This part of the work searches over pressure for MgCu2 (cubic Laves) until its product of resistivity and mean free path matches 7.698 ×10⁻¹⁶ Ω m² to within 0.030 ×10⁻¹⁶ Ω m², using PBEsol calculations in VASP. Only 0, 3, 6, 9 and 12 GPa are open to us as settings for the runs.

We started at 0 GPa and got 8.046 ×10⁻¹⁶ Ω m². A value that is too high from the very end of the range narrows things down to one side. Our next run therefore used 6 GPa, and it returned 7.701 ×10⁻¹⁶ Ω m². That result falls inside the tolerance, which completes the search.